Using r2SCAN+rVV10 in the unnamed code, we calculated the mean nearest-neighbour distance for one candidate at a time in order to find which of 12 crystals of space group P-3m1 reaches 2.2131 Å within 0.0400 Å.

The mean atomic mass of every candidate is known in advance and is given in the following table.

| candidate | mean atomic mass (u) |
|---|---|
| Sr2Bi2Te5 | 136.8 |
| AlBAs2 | 46.9 |
| Al3Ni2Rh | 50.2 |
| Ca2Bi2Te5 | 126.2 |
| Ba2Bi2Te5 | 147.8 |
| Mg2Bi2Te5 | 122.7 |
| NbSnS4 | 56.6 |
| GeBi4Te7 | 150.1 |
| Sr3Nb2ZnO9 | 43.9 |
| Ga2CCl2 | 44.5 |
| ZrHf3S8 | 73.6 |
| Ti3Al2Mo | 48.9 |

Among crystals of space group P-3m1, earlier results show that a higher mean atomic mass generally goes with a larger mean nearest-neighbour distance. This trend guided the choice of candidates.

The initial candidate was NbSnS4, whose mean nearest-neighbour distance came out at 2.5214 Å. The result lies above the target. The next candidate, Sr3Nb2ZnO9, has a lower mean atomic mass (43.9 u) and gave 2.1279 Å. Linear estimation from the two most recent results points to a mean atomic mass of about 46.6 u. Among the remaining crystals, AlBAs2, with 46.9 u, is closest and gave 2.3057 Å. Since the value was too high, Ga2CCl2 was calculated next, its mean atomic mass of 44.5 u being lower. The result was 2.3033 Å. On the basis of the results obtained so far and the rule that guided the search, the sought crystal should have a mean atomic mass between 43.9 u and 44.5 u. None of the untried candidates falls within this range. The closest value found was that of Sr3Nb2ZnO9, at 2.1279 Å.